**Biaxial strain in the (001) plane required for a target volume per atom in Bi2Sb2Te3Se3 (Pm)**

For Bi2Sb2Te3Se3 (Pm), the biaxial strain in the (001) plane is varied until the volume per atom is within 0.020 Å³ of 29.839 Å³. The runs use PBE+D3(BJ) in VASP. The available settings are limited to -1.5, -1, -0.5 and 0 %.

The initial run is at 0 %. It gives 30.109 Å³.

So far the result is too high. It is known that stretching a crystal usually gives it more volume. This points to -1 % as the next setting, and it gives 29.844 Å³.

This is within the tolerance, and the search ends here.